This search looked for a work function of 5.697 eV, within 0.050 eV, among 10 single layers. The work function was computed candidate by candidate with PW91 in VASP 6.6.1. Each candidate's mean nearest-neighbour distance, as obtained in earlier calculations, is given in the following table.

```
candidate	mean nearest-neighbour distance (Å)
VTe2	2.705
HfSnSe4	2.704
NbTe2	2.816
Ge2P2Te	2.450
VS2	2.354
ReTe2	2.711
NbMoS4	2.435
TiSnSe4	2.616
HfTe2	2.900
NbWSe2S2	2.488
```

Earlier results for single layers showed that those with a larger mean nearest-neighbour distance mostly had a smaller work function. This trend guided the choice of candidates.

The first calculation, for VTe2, returned 4.652 eV. Since the value fell short of the target, NbMoS4 was chosen for its smaller mean nearest-neighbour distance of 2.435 Å. Its result was 6.083 eV. From the last two points, a straight line gave about 2.508 Å for the mean nearest-neighbour distance at the target. NbWSe2S2, with 2.488 Å, was nearest among those left and gave 5.688 eV. This was the crystal sought, and the search for 5.697 eV ended after three runs.